Finding a crystal of a chosen ionisation energy among films that contain silicon

A search is made among 9 films that contain silicon for an ionisation energy of 6.50 eV, within 0.10 eV. One candidate at a time is calculated, with revTPSS in VASP. The crystal structures had been relaxed with a different method, PBE, before these calculations.

Values of band gap from earlier calculations are given for each candidate in the table below.

```
candidate     crystal structure                   film  band gap (eV)
TiPtSi(110)        half-Heusler                 10.4 Å          0.176
Si5Ge(11-20)               P3m1        7.8 Å, H-capped          1.226
SiO2(0001)                    –  9 Å, O at the surface          3.848
Si3Sn(10-10)              P-3m1        3.5 Å, H-capped          1.222
SiGe(110)           zinc blende        5.9 Å, H-capped          1.546
SiGeO4(110)              C222_1                 15.2 Å          4.150
TiSiO4(100)                Cmmm                  9.5 Å          0.755
Si5Sn(11-20)               P3m1        8.0 Å, H-capped          1.190
Si3Ge(001)                 Cmcm        7.8 Å, H-capped          1.229
```

Previous results for films that contain silicon indicate that a larger band gap mostly comes with a higher ionisation energy. Candidates were chosen with this in mind. The first candidate is Si5Sn(11-20), with an ionisation energy of 4.78 eV. Too low. Next comes SiGe(110), whose band gap is larger (1.546 eV). Result: 4.82 eV. The result is too low, so a crystal with a larger band gap is taken next: SiO2(0001), with 3.848 eV. It gives 8.44 eV. Between 1.546 eV and 3.848 eV is where the band gap of the wanted crystal is expected to lie, according to the results obtained and the rule followed. No untried candidate is found there, so the search is ended without a match. Of the crystals computed, SiGe(110) came closest, at 4.82 eV. In total, three runs were made.